For GaInTe2 (I222), we search for the biaxial strain in the (100) plane that gives a density of 6.113 g/cm³ within 0.020 g/cm³, using WC in SIESTA. The data set contains runs at -1, 0, +1 and +2 % only.

The first run, at +2 %, gives 6.059 g/cm³. The value so far is too low. Since stretching a crystal usually lowers its density, the search moves to +1 %, which gives 6.148 g/cm³. No setting meets the target. The results at +1 % and +2 %, two neighbouring settings, bracket 6.113 g/cm³, but neither lies within the tolerance. The closest is +1 %, with 6.148 g/cm³, and a straight line between the two results reaches the target at about +1.4 %.